Which of 12 crystals that contain manganese has a net spin moment per atom of 1.032 μB, to within 0.060 μB? To answer this, the net spin moment per atom is calculated candidate by candidate with r2SCAN, using GPAW.

The table below gives, for each candidate, the density of states near the Fermi level obtained in earlier calculations.

| candidate | structure | DOS within 0.2 eV of the Fermi level (states/eV per atom) |
|---|---|---|
| MnPd2Sn | Heusler | 0.4 |
| MnNi | CsCl type | 0.5 |
| SrMnCuAs2 | I-4m2 | 0.2 |
| LuMn2Si2 | I4/mmm | 0.5 |
| MnSi2 | fluorite | 0.5 |
| MnFeSb | P-62m | 0.7 |
| MnRh | CsCl type | 0.8 |
| Mn2Ni5Pt | P4/mmm | 0.5 |
| MnCo2Se4 | C2/m | 0.2 |
| MnHO2 | Cmcm | 0.3 |
| MnFeBi2O6 | R-3 | 0.2 |
| MnCo2Si | Heusler | 0.3 |

Among crystals that contain manganese, a higher density of states near the Fermi level has in earlier results mostly gone together with a larger net spin moment per atom. The search uses this to decide which candidate to try.

For MnRh, with which the search opens, the result is 2.090 μB. The result is above the target, so we continue with MnPd2Sn, a candidate with a lower density of states near the Fermi level (0.4 states/eV per atom), and obtain 1.093 μB. Because the last result is too high, we move to MnHO2, whose density of states near the Fermi level of 0.3 states/eV per atom is lower. The calculation yields 1.000 μB. This lies within the tolerance around the target of 1.032 μB, so this crystal is the one sought, found after three runs.